Calculations with PBE in Quantum ESPRESSO were used to determine the strain along [110] under uniaxial stress at which Cs2LiMnC6N6 (Fm-3m) attains a mean nearest-neighbour distance of 1.6139 Å, within 0.0010 Å. Within this study, runs can be made at -3, -2, -1 and 0 % and at no other setting.

The first run, at 0 %, gives 1.6222 Å. At this stage the result was too high. It is known that stretching a crystal usually moves its atoms apart, so -2 % was chosen next, giving 1.6109 Å.

At -1 %, the setting closest to the linear estimate of -1.5 %, the result is 1.6165 Å. The search ended without a match. Although the target of 1.6139 Å falls between the results for -2 % and -1 %, which are adjacent settings, both lie outside the tolerance. Of the two, -1 % comes closest (1.6165 Å). A straight line between them reaches the target at roughly -1.5 %.